At which pressure does the volume per atom of CdSe (wurtzite) reach 27.8 Å³, within 0.1 Å³? Answered by rSCAN calculations in GPAW. Choice of setting is restricted to 0, 1, 2 and 4 GPa.

At 1 GPa the result is 28.2 Å³. Value too high. Because pressure lowers the volume per atom, the search moves to 4 GPa. Result: 26.9 Å³. By a linear estimate the target lies at about 1.9 GPa. Next run at 2 GPa, the nearest setting: 27.7 Å³. This is within tolerance, and the search ends after three runs.